## A target elastic constant C11 among crystals of three elements

Which of 10 crystals of three elements has an elastic constant C11 of 110 GPa, within 8 GPa? The elastic constant C11 is calculated with PET-OMAD-S in UPET, one candidate at a time. The mean nearest-neighbour distance of every candidate is known from previous calculations. Here they are.

```
candidate  structure  mean nearest-neighbour distance (Å)
Zr2HfN3        P-6m2                                2.257
ZrCo2Si2      I4/mmm                                2.349
CaMg2As2       P-3m1                                2.720
Al6CuAg       P4/mmm                                2.748
Zn2SeS          P3m1                                2.351
LiAlAu2      Heusler                                2.687
Sr6TiO8        Fm-3m                                2.275
LaHfN2          R-3m                                2.340
AlIn2As3        P3m1                                2.543
ZnGeN2           R3m                                1.873
```

Among crystals of three elements, a larger mean nearest-neighbour distance usually goes with a lower elastic constant C11. The search uses this as a guide.

The search opens with LiAlAu2. Its elastic constant C11 is 125 GPa. The result is too high. The next pick is CaMg2As2, with a larger mean nearest-neighbour distance of 2.720 Å. It returns 103 GPa. It lies within the tolerance, so this is the crystal that was sought. The search took two runs.